At which biaxial strain in the (001) plane does the minimum direct gap of ZrHf3O8 (I-42m) come to 5.142 eV, within 0.010 eV? This is determined from r2SCAN calculations carried out in the unnamed code. The set of settings at which runs are possible is limited to -2, -1, 0, +1 and +2 %.

The search begins at 0 %, where the value is 5.059 eV. This is too low, and a single run does not show in which direction to move. A second run is therefore made at -2 %, giving 5.144 eV. With this result inside the tolerance, the search ends.